Searching films that contain rhodium for a wanted maximum atomic spin moment

This entry searches 8 films that contain rhodium for one with a maximum atomic spin moment of 1.92 μB, allowing 0.05 μB. I calculate candidates in turn with PBE, using GPAW. The structures used here come from earlier relaxations with PBEsol. For each candidate, the table below lists the density of states near the Fermi level from earlier calculations.

```
candidate       crystal structure                     film  DOS within 0.2 eV of the Fermi level (states/eV per atom)
FeRh(110)                       –   8 Å, Fe at the surface                                                        0.8
CoRh(11-20)                  R-3m                    6.5 Å                                                        1.5
Co2Rh(001)                      –  12 Å, Co at the surface                                                        1.4
TiFeRh2(110)                    –   8 Å, Ti at the surface                                                        1.0
MnRh2Re(110)                    –   8 Å, Re at the surface                                                        1.2
Co4Pt2Rh3(001)                  –  12 Å, Pt at the surface                                                        1.4
Co2PtRh(001)                    –   9 Å, Rh at the surface                                                        1.2
MnRh(110)                       –   8 Å, Mn at the surface                                                        1.0
```

For films that contain rhodium, earlier results suggest that a higher density of states near the Fermi level mostly goes with a smaller maximum atomic spin moment, and the choice of candidates follows this.

1. The first candidate is MnRh(110), and its maximum atomic spin moment comes out as 3.61 μB.
2. Too high, so I pick CoRh(11-20), whose density of states near the Fermi level is higher at 1.5 states/eV per atom. Its result is 1.95 μB.

The search is complete after two runs, since this crystal is the one that was looked for.